### AlP (zinc blende): determination of the thickness of a film with (110) faces that yields a target electron affinity

For AlP (zinc blende), the thickness of a film with (110) faces is varied until the electron affinity comes within 0.030 eV of 4.602 eV, with each setting calculated in Quantum ESPRESSO at the PBEsol level. The crystal structures used here had been relaxed beforehand with PBE. The available settings are limited to 5.8, 9.7, 13.6 and 17.5 Å, and no runs are possible at other values.

At 5.8 Å, a value of 5.226 eV is obtained in the first run. With the first run made at a limit of the range and its value too high, settings on only one side are left for consideration. 13.6 Å is selected next. The result is 4.719 eV. Since the last change brought the value closer but not yet to the target, a run at 17.5 Å, beyond the previous setting, is carried out and yields 4.620 eV. The target is thereby met within the tolerance, so no further runs are made.